### Finding the share of Na replaced by Li that gives NaH2N (Fddd) a chosen lattice parameter b

Which share of Na replaced by Li gives NaH2N (Fddd) a lattice parameter b of 8.47 Å? The tolerance is 0.02 Å. Runs with PBEsol in the unnamed code settle this. The permitted settings are 0, 25, 50 and 100 %. Runs at other settings are not possible.

At 100 % the result is 6.68 Å. The opening run used the extreme setting at one end. Its value lay below the target. The remaining candidates all lie on one side of it. Of these, 50 % comes next. It yields 8.42 Å. The trend is right but incomplete. The run at 0 %, further along, gives 9.00 Å. The target lies between the results at 0 % and 50 %. The next run is at 25 %, between the two. It gives 8.46 Å. This lies within the tolerance, and the search ends.